### Finding the biaxial strain in the (100) plane that gives TiO2 (I4_1/amd) a chosen volume per atom

Let's find the biaxial strain in the (100) plane at which the volume per atom of TiO2 (I4_1/amd) hits 11.34 Å³, within 0.03 Å³. We use Quantum ESPRESSO 7.5 with PBEsol for each run. Keep in mind that runs are possible only at -1.5, 0, +1.5 and +3 %, and at no other setting.

At -1.5 %, our first calculation comes out at 11.13 Å³. Here the physics tells us where to go: stretching a crystal usually gives it more volume. Our value is too low, so we step to 0 % and get 11.33 Å³. That is within the tolerance, and the search stops after two runs.